### Effect of strain along [110] under uniaxial stress on the density of Fe3Ni3Pt2 (P4mm)

The question is which strain along [110] under uniaxial stress brings the density of Fe3Ni3Pt2 (P4mm) to 12.216 g/cm³, within 0.010 g/cm³. It is answered with MACE-MPA-0 in MACE 0.3.16. Values are available at -4.5, -3, -1.5 and 0 %. Other settings have no entries.

The first run, at 0 %, gives 11.948 g/cm³. The value so far is too low. Since stretching a crystal usually lowers its density, the next run uses -1.5 %. It gives 12.031 g/cm³. A straight line through the last two runs reaches the target at about -4.8 %. The nearest available setting is -4.5 %. It gives 12.209 g/cm³. This is close enough to 12.216 g/cm³. The search is complete.